### Finding the biaxial strain in the (010) plane that gives La2TiO5 (Pnma) its wanted in-plane stress

Calculations with PBEsol in Quantum ESPRESSO 7.5 tell us at which biaxial strain in the (010) plane the in-plane stress of La2TiO5 (Pnma) equals -3.699 GPa within 0.400 GPa. Only the settings -2, -1, +1 and +2 % are available for a run, and the search stays within them.

A first run at -1 % returns -1.786 GPa. So far the value is too high. We know that more stretching needs more tensile stress. This points to -2 % as the next setting, and it yields -3.601 GPa. The search ends here, since the result matches -3.699 GPa within the tolerance.